Which of 11 crystals that contain antimony has a maximum atomic spin moment of 2.8 μB, within 0.2 μB? We answer this by calculating the maximum atomic spin moment of one candidate after another with PBE+U in VASP. Values of volume per atom for all candidates, known from earlier calculations, are collected in the table below.

| candidate | structure | volume per atom (Å³) |
|---|---|---|
| Mn2CoSb2O8 | P2_1/c | 17.25 |
| Eu3GaSn2Sb | Cmce | 34.01 |
| Mn2Fe2Sb2O9 | P2_1/c | 14.25 |
| Ca2GdAu14Sb | P3m1 | 20.60 |
| Li2MnSbO4 | Pmn2_1 | 12.95 |
| Co4Sb2O9 | P-3c1 | 11.24 |
| K2GdCdSb2 | Pmc2_1 | 32.24 |
| Ni2AgSbO4 | P4/nmm | 15.71 |
| Li4Ni3SbO8 | R-3m | 9.43 |
| EuNiSb | Pnma | 22.41 |
| Mn2Ga2Sb2O9 | Pbam | 13.99 |

The choice of candidates follows a trend from earlier results for crystals that contain antimony: a larger volume per atom mostly comes with a larger maximum atomic spin moment. The first candidate is Ca2GdAu14Sb, with a calculated maximum atomic spin moment of 6.9 μB. To lower the result, we select Li4Ni3SbO8, with a smaller volume per atom of 9.43 Å³. Its value is 1.7 μB. Linear estimation from the last two results points to a volume per atom of about 11.79 Å³. We take Co4Sb2O9, whose volume per atom of 11.24 Å³ is the closest available, and obtain 2.7 μB. This crystal is therefore the one sought, found after three runs.